Using VASP 6.6.1 with LDA, band gap is calculated candidate by candidate to find which of 9 crystals of space group Cm reaches 1.213 eV within 0.050 eV. Crystal structures were relaxed beforehand with PBE.

Known values of mean atomic mass for all candidates are given in the following table.

| candidate | mean atomic mass (u) |
|---|---|
| AlB3Bi2As2 | 78.40 |
| Si7Ge3 | 41.45 |
| GePb4C3 | 117.18 |
| Ga2Ni3Sn2 | 78.99 |
| Zn6Al3GaO12 | 33.41 |
| Si8Ge2SnC | 41.72 |
| TaNbP2 | 83.95 |
| Al2Ga2InAs5 | 68.28 |
| Zn2CdSe2S | 72.20 |

For crystals of space group Cm, earlier results show that a higher mean atomic mass mostly goes with a smaller band gap. This trend guides the choice of the next candidate.

Starting with Ga2Ni3Sn2 yields 0.000 eV.

Next is Zn6Al3GaO12, whose mean atomic mass of 33.41 u is lower. Its result is 1.417 eV.

From a straight line through the two latest points, the target lies near a mean atomic mass of 39.97 u. We calculate Si7Ge3, at 41.45 u, and obtain 0.430 eV.

The search concluded without a match. Based on the results obtained and the rule guiding the selection, the desired crystal should have a mean atomic mass between 33.41 u and 41.45 u, yet none of the remaining untried candidates falls within this range. The closest computed value, 1.417 eV, was found for Zn6Al3GaO12.